The question was what pressure brings the lattice thermal conductivity at 300 K of BeS (zinc blende) to 323 W/(m K), give or take 7 W/(m K). I searched for the answer with PBEsol in VASP 6.6.1. The settings available to me are 0, 3, 6, 9 and 12 GPa, and nothing in between.

The first calculation was at 0 GPa. It came out at 186 W/(m K). The value from my first run was too low, and that run had used the last setting available in that direction. That left one side only, so I tried 3 GPa and got 226 W/(m K). From a linear estimate based on the last two results, the target should lie near 10.3 GPa. I ran the closest available setting, 9 GPa, and got 295 W/(m K). A straight line through the last two runs reaches the target at about 11.4 GPa. The nearest setting I could use was 12 GPa, and it gave 320 W/(m K). This meets the target of 323 W/(m K) within the tolerance, and I ended the search after four runs.

Below are all the runs I just described, in the order I made them.

| pressure (GPa) | lattice thermal conductivity at 300 K (W/(m K)) |
|---|---|
| 0 | 186 |
| 3 | 226 |
| 9 | 295 |
| 12 | 320 |